# Candidates for a given work function among films that contain copper

It is to be found which of 13 films that contain copper reaches a work function of 4.525 eV to within 0.050 eV. For this, LDA calculations in CP2K 2026.2 are run on one candidate at a time.

For each candidate, the mean nearest-neighbour distance has been determined in earlier calculations. These values are collected in the table below.

```
candidate,crystal structure,film,mean nearest-neighbour distance (Å)
Ni3CuSn2(001),–,"13 Å, Sn at the surface",2.460
Cu3SO2(101),–,"8 Å, S at the surface",1.934
ZrCuSiAs(100),P4/nmm,3.6 Å,2.435
YSc2Cu3(110),–,"7 Å, Sc at the surface",2.724
Al4Cu(010),Immm,7.7 Å,2.610
In3Cu2(001),–,"11 Å, Cu at the surface",2.665
Ni2Cu3(001),C2/m,7.9 Å,2.380
Ti5Cu2Si3(010),–,"9 Å, Cu at the surface",2.428
CuAg2Sn(100),Pmn2_1,4.6 Å,2.712
Ni3CuSiSn(001),–,"13 Å, Si at the surface",2.367
La3Cu4Hg2(11-20),–,"8 Å, Cu at the surface",2.708
NiCuSb2(10-10),P-3m1,14.0 Å,2.510
La2Al6CoCu(100),–,"8 Å, Co at the surface",2.527
```

In choosing candidates, use is made of earlier results for films that contain copper, in which a smaller work function was mostly found where the mean nearest-neighbour distance was larger.

A first calculation was made for YSc2Cu3(110), giving 3.669 eV. Since the result was too low, Ni2Cu3(001) was chosen next for its smaller mean nearest-neighbour distance of 2.380 Å. A value of 4.836 eV was obtained. Drawing a straight line through the last two results gives a mean nearest-neighbour distance of about 2.472 Å for the target. Among those left, Ni3CuSn2(001) (2.460 Å) is nearest, and it yielded 4.603 eV. The linear estimate based on the last two results is a mean nearest-neighbour distance of about 2.487 Å. Since NiCuSb2(10-10), with 2.510 Å, comes nearest among the remaining candidates, it was chosen, and 4.664 eV was found. With NiCuSb2(10-10), the result moved in the wrong direction, contrary to the rule of thumb. The mean nearest-neighbour distance alone is evidently not decisive, and the search was carried on. Since the result was too high, Al4Cu(010) was chosen next for its larger mean nearest-neighbour distance of 2.610 Å. A value of 4.548 eV was obtained. Since this crystal meets the target, it is taken as the result of the search, which required five runs.